Using PBEsol in Quantum ESPRESSO 7.5, we search for the biaxial strain in the (110) plane at which the phonon-limited electron mobility at 300 K normal to the strained plane of HfPtGe (half-Heusler) comes to 51 cm²/(V s), allowing a deviation of 1 cm²/(V s). For the mobility, the bands were fitted to HSE06 in VASP, and the electron–phonon couplings come from a GGA in Quantum ESPRESSO. Our calculations admit no settings other than -1, 0, +1 and +2 %.

At 0 %, the starting point, the calculation yields 67 cm²/(V s). This value is too high, and one run does not tell us which way to go, so we add a second run at -1 %. It gives 80 cm²/(V s). The last two runs, joined by a straight line, point to roughly +1.2 %. We choose +1 %, the nearest available setting, and find 58 cm²/(V s). A linear estimate from the last two runs places the target near +1.6 %. We run at +2 %, the closest available setting, and obtain 51 cm²/(V s). This lies within the tolerance, and the search ends after four runs.